**Maximum zone-centre phonon frequency without LO shift of NaNbS2 (P6_3/mmc) as a function of biaxial strain in the (10-10) plane**

The biaxial strain in the (10-10) plane at which the maximum zone-centre phonon frequency without LO shift of NaNbS2 (P6_3/mmc) comes to 416.90 cm⁻¹, within 0.90 cm⁻¹, is sought. Calculations were performed with PBE in VASP 6.6.1. No settings other than -3.6, -2.4, -1.2 and 0 % were considered in the calculations.

The value obtained in the first run, at -1.2 %, is 411.36 cm⁻¹. This is too low, and the direction cannot be told from one run, so a second run is made at 0 %, giving 405.14 cm⁻¹. A linear estimate through the last two results gives about -2.3 %. The closest available setting, -2.4 %, is used next and yields 417.23 cm⁻¹. This value lies within the tolerance, so the search was concluded after three runs.